Calculations with PBEsol, performed in VASP 6.6.1, are used to determine the pressure at which GaCuO2 (Cmc2_1) attains a lattice parameter a of 3.1269 Å, within 0.0050 Å. Results may be obtained at 0, 2.5, 5, 7.5 and 10 GPa, but not at intermediate or other settings.

The initial run is made at 0 GPa and gives 3.1776 Å. At this stage the result was too high. It is known that pressure usually shortens the lattice parameters. Accordingly, the search moved to 5 GPa, where the calculated value was 3.1245 Å. The target of 3.1269 Å is reached at 5 GPa, with a value of 3.1245 Å. This completes the search after two runs. By interpolation between the calculated points, the setting for exactly 3.1269 Å is about 4.77 GPa.